Using UPET 0.3.1 with PET-OMAD-S, we go through 15 crystals of space group P-3m1 that contain carbon, one at a time, to find a minimum optical phonon frequency of 83.3 cm⁻¹ within 7.0 cm⁻¹.

We already have the mean atomic mass for all candidates, as listed below.

```
candidate     mean atomic mass (u)
Zr2NbC2N                        52
K2PtC2                          59
Zr2TaC2N                        67
Ta2Nb2BC                        95
VMoC2                           43
Cs2PtC2                         97
NbPbC2                          81
TiTa5C6                         85
Nb4AlRuC2                       65
Ti2Nb4C3                        56
Zr3Hf3Al6C10                    50
NbGaC2                          47
Hf4Mo2CN5                       82
Rb2PtC2                         78
CaAl2C2                         24
```

Earlier results for crystals of space group P-3m1 that contain carbon show that those with a higher mean atomic mass mostly have a lower minimum optical phonon frequency. We use this to guide the choice.

For Nb4AlRuC2, the first candidate, we obtain 33.3 cm⁻¹. Since the result is below the target, we pick a crystal with a lower mean atomic mass, namely NbGaC2 (47 u). It gives 88.2 cm⁻¹. This crystal is the one we were looking for, and the search stops here.